## The mean nearest-neighbour distance of crystals that contain caesium and the search for a target value

The question in this part is which of 11 crystals that contain caesium has a mean nearest-neighbour distance of 2.809 Å, within 0.030 Å, where the mean nearest-neighbour distance is calculated for one candidate at a time with r2SCAN in VASP.

The mean atomic mass of every candidate is already known and is listed in the table below.

| candidate | mean atomic mass (u) |
|---|---|
| CsRbSb2O6 (Fm-3m) | 55.79 |
| Cs2CaV4O12 (P4/mmm) | 36.93 |
| Cs2SnCl6 (Fm-3m) | 66.36 |
| CsAsBr4 (Cmmm) | 87.91 |
| Cs2TeI4Cl2 (I4/mmm) | 107.99 |
| Cs2SnBr3Cl3 (R3m) | 81.18 |
| CsTlF3 (Fm-3m) | 78.86 |
| CsCoCl3 (P6_3/mmc) | 59.64 |
| CsMgCl3 (P6_3/mmc) | 52.71 |
| Cs2RbBiH6 (Fm-3m) | 56.63 |
| CsBr (rock salt) | 106.41 |

The choice of candidates was guided by earlier results for crystals that contain caesium, which show that those with a higher mean atomic mass mostly have a larger mean nearest-neighbour distance as well.

Starting with Cs2TeI4Cl2, the mean nearest-neighbour distance comes out as 3.068 Å. The result is too high, which points to a lower mean atomic mass. The next candidate is therefore CsAsBr4, with a mean atomic mass of 87.91 u, and it gives 2.790 Å. As this falls within the allowed deviation from 2.809 Å, this crystal is the one that was sought, and the search stopped here.